Among 10 crystals of four elements, a crystal with an effective hole mass of 0.21 mₑ, within 0.03 mₑ, is sought. Candidates are calculated one after the other with LAK in VASP. Prior to these calculations, all structures were relaxed with PBEsol.

The following table lists the band gap of the candidates, taken from earlier calculations.

| candidate | structure | band gap (eV) |
|---|---|---|
| TiSnPb2O6 | Pmm2 | 3.028 |
| Mg6SiGeSn | Imm2 | 0.475 |
| LaYGa2O6 | I-42m | 4.260 |
| Sr2TiPbO6 | P4mm | 1.376 |
| AlGaInSb3 | P3m1 | 0.389 |
| MgPb4TeSe4 | R3m | 0.966 |
| NaAg2PS4 | I-42m | 2.352 |
| TiSnPb2O6 | Fm-3m | 3.394 |
| Ga3In2As3P2 | Cm | 1.368 |
| LiAgSe3C | Cc | 1.106 |

For crystals of four elements, it is known from earlier results that a larger band gap mostly goes with a larger effective hole mass. Candidates are chosen with this in mind.

A first calculation was made for AlGaInSb3, giving 0.11 mₑ. The value is too low. The search moves to a larger band gap. For MgPb4TeSe4, with 0.966 eV, the result is 0.17 mₑ. From a straight line through the last two points, the target is expected at a band gap of about 1.351 eV. The run was made for Ga3In2As3P2, whose band gap of 1.368 eV is closest, giving 0.19 mₑ. The result matches the target, 0.21 mₑ, and this crystal is accepted. The search is completed after three runs.